### Locating a required substitution energy among strontium-doped crystals

Find, among 10 strontium-doped crystals, one with a substitution energy of −1.768 eV within 0.200 eV. Each candidate is calculated in turn with PBEsol in the unnamed plane-wave code.

Below, change in volume per atom for each candidate, taken from earlier calculations.

```
candidate  crystal structure                                                               defect  change in volume (%)
PbTiO3                  P4mm                                           Sr-doped, cell of 40 atoms                  9.18
YTaO4                   P2/c                                           Sr-doped, cell of 24 atoms                  3.17
CaPdBN                P4/nmm                                           Sr-doped, cell of 64 atoms                  0.58
BaTiO3                  P4mm                                           Sr-doped, cell of 40 atoms                 −0.83
KNbO3                   Amm2                                           Sr-doped, cell of 30 atoms                 −1.05
MgVO2                   C2/m                                           Sr-doped, cell of 32 atoms                  4.52
WN                   WC type                                           Sr-doped, cell of 36 atoms                  3.13
BaZnSO                  Cmcm                                           Sr-doped, cell of 32 atoms                 −1.12
CaAl2Ni3              P6/mmm                                           Sr-doped, cell of 36 atoms                  0.88
ThTc2Si2              I4/mmm  Sr-doped, +1.6% biaxial strain in the (001) plane, cell of 25 atoms                  0.69
```

Guide: in earlier results for strontium-doped crystals, the substitution energy is mostly higher where the change in volume per atom is larger.

1. The first candidate is Sr-doped PbTiO3, with a substitution energy of 5.404 eV.
2. Since the value is too high, Sr-doped CaPdBN follows, its change in volume per atom being smaller at 0.58 %. It yields 0.304 eV.
3. This is too high, so a crystal with a smaller change in volume per atom comes next: Sr-doped KNbO3, with a change in volume per atom of −1.05 %. It gives −2.458 eV.
4. A linear estimate places the target at about −0.64 % in change in volume per atom. Of the remaining crystals, Sr-doped BaTiO3 (−0.83 %) is nearest. Result: −0.102 eV.

The results so far and the rule guiding the search place the change in volume per atom of the wanted crystal between −1.05 % and −0.83 %. No untried candidate lies in this range, so the search ends without a match. The closest result was that of Sr-doped KNbO3, at −2.458 eV.